The aim is to determine the biaxial strain in the (100) plane at which the minimum direct gap of SnSe (Pnma) reaches 1.560 eV to within 0.010 eV. The question is addressed through calculations with PBE0@PBE in GPAW. The crystal structures used in these calculations had previously been relaxed with rev-vdW-DF2. Runs were possible at -2.4, -1.6, -0.8 and 0 % only, and the discussion below is confined to these settings.

Beginning at 0 %, the first run returns 1.724 eV.

An extreme setting was chosen for the first run, and the result exceeds the target. Consequently the search is confined to one side of the range. The next run, at −1.6 %, returns 1.562 eV. With this result, the target of 1.560 eV is met within the tolerance, and the search concludes after two runs.